# Searching crystals of space group C2/m for a crystal with the band gap I need

Among 11 crystals of space group C2/m, I looked for one with a band gap of 2.27 eV (within 0.10 eV), calculating the candidates one after another with TPSS in VASP. The geometries used here come from an earlier relaxation with PBE. The mean atomic mass, known beforehand for all candidates, is given in the table below.

| candidate | mean atomic mass (u) |
|---|---|
| Sb4Te3Se3 | 110.7 |
| WN | 98.9 |
| MnH4Cl2O2 | 18.0 |
| NaZr2BiO6 | 51.0 |
| Ba2TaBiO6 | 76.1 |
| Hf3SiO8 | 57.6 |
| Zr4HfTa2N7 | 71.7 |
| Zr2WSnS8 | 61.8 |
| YSc4Al2N7 | 30.1 |
| MgZn2Cd2Se5 | 77.5 |
| YAl3O6 | 26.6 |

Since earlier results for crystals of space group C2/m show that a higher mean atomic mass mostly comes with a smaller band gap, that relation is used to decide which candidate to try.

1. For the first candidate, Zr4HfTa2N7, the calculated band gap is 0.00 eV.
2. The value falls short, so the next choice is YSc4Al2N7, whose mean atomic mass of 30.1 u is lower. Its result is 0.44 eV.
3. That is too low, so the next candidate should have a mean atomic mass that is lower: MnH4Cl2O2, with 18.0 u. It gives 2.26 eV.

This crystal fits the requirement, so no further candidates need to be checked.